# Screening crystals of the CdI2 type for a given formation energy

We searched 8 crystals of the CdI2 type for one with a formation energy of -1.18 eV/atom, to within 0.04 eV/atom. Candidates were calculated one after the other with PBE+D3(BJ) in the unnamed plane-wave code.

For all candidates, the mean atomic mass is already known. The values are given in the following table.

<table>
<tr><th>candidate</th><th>mean atomic mass (u)</th></tr>
<tr><td>PtS2</td><td>86.4</td></tr>
<tr><td>MoS2</td><td>53.4</td></tr>
<tr><td>ZrSe2</td><td>83.1</td></tr>
<tr><td>PtSe2</td><td>117.7</td></tr>
<tr><td>FeSe2</td><td>71.3</td></tr>
<tr><td>PtTe2</td><td>150.1</td></tr>
<tr><td>RuSe2</td><td>86.3</td></tr>
<tr><td>TiS2</td><td>37.3</td></tr>
</table>

In earlier results for crystals of the CdI2 type, the mean atomic mass and the formation energy mostly rise together, so that a higher mean atomic mass goes with a higher formation energy. We use this to pick candidates. The first candidate is PtTe2, whose formation energy comes out as -0.39 eV/atom. Too high a value calls for a lower mean atomic mass. The next candidate is PtS2, at 86.4 u, and it gives -0.48 eV/atom. This is too high, so the next candidate should have a lower mean atomic mass. We chose TiS2, with a mean atomic mass of 37.3 u, which gives -1.43 eV/atom. The linear estimate based on the last two results is a mean atomic mass of about 50.2 u. We therefore calculated MoS2, whose mean atomic mass of 53.4 u is the closest among those left, and obtained -0.75 eV/atom. The search did not yield a suitable crystal for the target of -1.18 eV/atom. Based on the values obtained and the rule used to choose candidates, such a crystal should have a mean atomic mass between 37.3 u and 53.4 u. There is no untried candidate in this range. The nearest value was that of TiS2, -1.43 eV/atom.